For ZrO2 (P4_2/nmc), the density depends on the biaxial strain in the (110) plane. We look for the setting that gives 6.03 g/cm³, within 0.02 g/cm³, using PBE in VASP. Runs can only be made at -3.6, -2.4, -1.2 and 0 %.

A first calculation at 0 % gives 5.91 g/cm³. Here the result is too low. Since stretching a crystal usually lowers its density, we can tell where to look rather than guess. The next run uses −2.4 %, and it yields 6.14 g/cm³. From the last two points, a straight line predicts the target at roughly −1.3 %. At −1.2 %, the nearest available setting, we get 6.02 g/cm³. That value is near enough to the target, so we stop after three runs.